## Searching films with (110) faces that contain hafnium for a given density of states near the Fermi level

Target: a density of states near the Fermi level of 1.311 states/eV per atom, within 0.030 states/eV per atom. Candidates: 10 films with (110) faces that contain hafnium. Each is calculated in turn with PBEsol in GPAW. Each candidate's mean nearest-neighbour distance is already known from earlier calculations, as listed below.

\begin{tabular}{lrrr}
\hline
candidate & crystal structure & film & mean nearest-neighbour distance (Å) \\
\hline
Zr2Hf2ZnAg(110) & – & 9 Å, Ag at the surface & 2.836 \\
Hf(110) & fcc & 9.4 Å & 2.996 \\
Hf3Be2Ru5(110) & – & 11 Å, Be at the surface & 2.514 \\
HfW(110) & CsCl type & 11.6 Å & 2.767 \\
HfOs(110) & CsCl type & 9.1 Å & 2.730 \\
Hf4CuAu(110) & – & 9 Å, Cu at the surface & 2.757 \\
Hf4CdAu(110) & – & 9 Å, Cd at the surface & 2.870 \\
HfTaC2(110) & P4/mmm & 6.8 Å & 2.207 \\
ZrHfZn(110) & – & 9 Å, Zn at the surface & 2.809 \\
HfCo(110) & CsCl type & 11.0 Å & 2.613 \\
\hline
\end{tabular}

Earlier results for films with (110) faces that contain hafnium show that those with a larger mean nearest-neighbour distance mostly have a higher density of states near the Fermi level. This guides the choice of candidate.

First: HfTaC2(110). Result: 0.265 states/eV per atom.

Too low. Next comes ZrHfZn(110), with a larger mean nearest-neighbour distance of 2.809 Å. Result: 1.050 states/eV per atom.

Below the target. Hf(110) has a larger mean nearest-neighbour distance, 2.996 Å, and gives 1.302 states/eV per atom.

This is the crystal that was looked for, so the search ends.